**Tuning the in-plane stress of Cd3TeSe2 (Cmc2_1) by biaxial strain in the (010) plane**

At what biaxial strain in the (010) plane does Cd3TeSe2 (Cmc2_1) attain an in-plane stress of 1.58 GPa, to within 0.20 GPa? Calculations with PBEsol in GPAW are used to answer this. Within this study, a crystal can be evaluated at -2, -1, +1 and +2 % only.

A first calculation is made at +1 % and returns 0.80 GPa. The result up to this point is too low. Given that more stretching needs more tensile stress, the setting +2 % is examined next. It gives 1.56 GPa. The target of 1.58 GPa is thereby met within the tolerance, and the search stops here.